Screening crystals that contain copper for a chosen mean nearest-neighbour distance

Runs with PET-OMat-S in UPET are used to find a crystal with a mean nearest-neighbour distance of 2.126 Å, within 0.020 Å. There are 12 crystals that contain copper to choose from, and they are calculated one at a time. Each candidate appears below with its known mean atomic mass.

| candidate | structure | mean atomic mass (u) |
|---|---|---|
| BaCuH3 | cubic perovskite | 40.78 |
| CuIr | R-3m | 127.88 |
| CuAg | Pmmn | 85.71 |
| SrNiCuAs2 | I-4m2 | 71.94 |
| InCuSe2 | R3m | 84.08 |
| Cs2CuPbBr6 | Fm-3m | 101.60 |
| Al4Cu15 | P4/mmm | 55.85 |
| CoNi3Cu8Ag4 | P3m1 | 73.43 |
| Cu3TeSe | Pmm2 | 79.44 |
| TiNbCu | P4/nmm | 68.11 |
| AlCuBrN | R3m | 46.11 |
| Cu2AuSn | P-6m2 | 110.69 |

For crystals that contain copper, earlier results link mean atomic mass and mean nearest-neighbour distance. A higher value of one mostly comes with a higher value of the other. The choice of candidates follows this.

The first candidate is CuIr. Its mean nearest-neighbour distance comes out as 2.658 Å.

This is above the target. The next crystal is TiNbCu, whose mean atomic mass of 68.11 u is lower. It gives 2.708 Å.

For TiNbCu, the value went the wrong way. The mean atomic mass alone does not decide the outcome. The search continues. Since the result is too high, the next candidate has a lower mean atomic mass. It is BaCuH3, whose mean atomic mass is 40.78 u. The calculation gives 2.131 Å.

At 2.131 Å, BaCuH3 is within the tolerance. The search stops here.